A screen of crystals of space group Pnma for a chosen Debye temperature

Using the unnamed code with r2SCAN, we calculate the Debye temperature of 14 crystals of space group Pnma one at a time, until one reaches 334.8 K within 20.0 K. From earlier calculations, the volume per atom of every candidate is already known:

| candidate | volume per atom (Å³) |
|---|---|
| Y2O3 | 12.799 |
| PdSi | 14.763 |
| NiSi | 11.896 |
| IrGe | 15.647 |
| GaIr | 15.095 |
| NaMgF3 | 11.114 |
| BaZrTe3 | 34.343 |
| PtSi | 15.078 |
| BaZrS3 | 24.780 |
| Sc2O3 | 10.325 |
| GdScO3 | 12.513 |
| BaZrSe3 | 27.916 |
| TlAgTe | 28.508 |
| Al2Ru | 13.847 |

Guiding the search is a trend seen earlier in crystals of space group Pnma, whose members with a larger volume per atom mostly show a lower Debye temperature.

For GaIr, the first candidate, the result is 238.6 K.

The value lies below the target. Next is Sc2O3, whose volume per atom of 10.325 Å³ is smaller, and it gives 655.1 K.

A straight line through the last two results puts the target at a volume per atom of about 13.993 Å³. Of the candidates left, Al2Ru comes nearest with 13.847 Å³, and it gives 539.3 K.

Too high. Moving to a larger volume per atom, we try PtSi (15.078 Å³) and get 336.1 K.

This crystal is the one sought, so the search ends after four runs.